HSE06@PBE calculations in GPAW are used to identify, among 11 crystals that contain indium, a crystal whose band gap equals 2.14 eV within 0.08 eV. One candidate is calculated at a time. Prior to these calculations, all structures were relaxed with PBE.

Known values of the mean atomic mass are given for all candidates in the following table.

| candidate | structure | mean atomic mass (u) |
|---|---|---|
| Be2InN2Cl | P-6m2 | 33 |
| Ga2In2AsP3 | Cmm2 | 67 |
| Al2GaInP4 | R3m | 45 |
| Cs2InSbBrCl5 | I4mm | 76 |
| GaInB2N4 | Pm | 33 |
| LiInS2 | I-42d | 46 |
| YAlIn2N4 | I-42m | 50 |
| AlInP6O18 | P1 | 24 |
| In3BP4 | Pm | 60 |
| LiInS2 | Pna2_1 | 46 |
| GaInAg2S4 | I-4 | 66 |

The choice of candidates is guided by earlier results for crystals that contain indium, in which those with a higher mean atomic mass mostly show a smaller band gap.

GaInAg2S4 is calculated first and gives 1.66 eV. A lower mean atomic mass is sought next because the value is too low, and In3BP4, with a mean atomic mass of 60 u, gives 0.79 eV. The result for In3BP4 moves away from the target, contrary to the rule of thumb, indicating that mean atomic mass alone does not determine the outcome. The search is continued. As the result is too low, LiInS2 (I-42d) is calculated next, its mean atomic mass of 46 u being lower. It yields 3.07 eV. A straight line through the last two results places the target at a mean atomic mass of about 52 u. Of the remaining candidates, YAlIn2N4 (50 u) lies closest and gives 2.09 eV. The target of 2.14 eV is thus met by this crystal, and no further candidates were examined.